**Finding the biaxial strain in the (0001) plane at which YbC6 (P6_3/mmc) has the mean nearest-neighbour distance we want**

Take YbC6 (P6_3/mmc). We change its biaxial strain in the (0001) plane until the mean nearest-neighbour distance is 1.6018 Å, within 0.0010 Å. The calculations are PET-OMat-S, done in UPET. Nothing between the listed points is computed. The available settings are -2.25, -1.5, -0.75 and 0 %.

The search begins at 0 %, which gives 1.6108 Å. Right now we are too high. From physics, stretching a crystal usually moves its atoms apart. So the next run should use −0.75 %. That run gives 1.6018 Å. That is close enough to the target. The search took two runs.